**A search of crystals with the rutile structure for a specified lattice parameter a**

Which of 11 crystals with the rutile structure has a lattice parameter a of 4.9246 Å, within 0.0200 Å? We calculated the lattice parameter a with SevenNet-0 in SevenNet, one candidate at a time. The candidates and their previously known mean atomic mass are as follows.

| candidate | mean atomic mass (u) |
|---|---|
| NiF2 | 32.2 |
| PbCl2 | 92.7 |
| GeO2 | 34.9 |
| TaO2 | 71.0 |
| TiO2 | 26.6 |
| ZrO2 | 41.1 |
| MnF2 | 31.0 |
| ZnF2 | 34.5 |
| PbO2 | 79.7 |
| PdF2 | 48.1 |
| HfO2 | 70.2 |

Earlier results for crystals with the rutile structure show that those with a higher mean atomic mass mostly have a larger lattice parameter a. This trend was used to guide the choice among the candidates.

The first candidate, TaO2, gives a lattice parameter a of 4.9931 Å.

With the value above the target, the search moved to PdF2, a crystal with a lower mean atomic mass (48.1 u), which gives 4.9588 Å.

Since the result is too high, ZrO2, whose mean atomic mass is lower at 41.1 u, was calculated next, giving 4.9374 Å.

With the tolerance met, this crystal is identified as the one sought.